**Tuning the volume per atom of Hf2Ti3C2N3 (I4/mmm) by biaxial strain in the (001) plane**

I want to know at what biaxial strain in the (001) plane the volume per atom of Hf2Ti3C2N3 (I4/mmm) comes to 11.020 Å³, within 0.020 Å³, and I determine this from LAK calculations run in VASP. I can run the calculation at 0, +0.8, +1.6 and +2.4 % and at no other setting.

My first setting was +0.8 %, which gives 11.155 Å³.

Status: the value is too high. From physics, stretching a crystal usually gives it more volume. I therefore ran 0 % next, which returned 11.015 Å³.

The result is within tolerance of the target, so no further runs are needed. Total: two runs.